Among 14 crystals that contain germanium, the one with a band gap of 7.30 eV, within 0.10 eV, was sought. The band gap was calculated for one candidate at a time at the r2SCAN+rVV10 level with the unnamed code. Below, the formation energy known from earlier calculations is tabulated for each of the candidates.

| candidate | formation energy (eV/atom) |
|---|---|
| GeSnBi4Te8 (C2/m) | -0.232 |
| SrGeF6 (Fm-3m) | -3.318 |
| Ge2Sn2Se3S (Pm) | -0.362 |
| Ru2SiGe (P2_1) | -0.464 |
| ZrPtSi2Ge2 (C2) | -0.142 |
| ZrWGe2 (P-6m2) | 0.006 |
| Au2Ge2Te5 (P-3m1) | -0.018 |
| GeBiSbS4 (R3m) | -0.324 |
| ScGe2SbSe5 (P3m1) | -0.680 |
| AlNi4Ge3 (Im-3m) | -0.160 |
| Ge4TeSeO2 (Pm) | -0.520 |
| Zn4SiGeSn2O12 (R3) | -1.922 |
| MgZn2Ge3O6 (P3m1) | -1.346 |
| Ge2SeS (R-3m) | -0.195 |

Among crystals that contain germanium, a higher formation energy has been found in earlier results to go mostly with a smaller band gap, and the selection was guided accordingly.

1. A value of 0.00 eV was obtained for the first candidate, Ge4TeSeO2.
2. The result lay below the target. Accordingly, a candidate with a lower formation energy was selected, namely SrGeF6 (-3.318 eV/atom), which gave 7.23 eV.

Agreement within the tolerance was thereby obtained, and the search among the crystals was ended after two runs.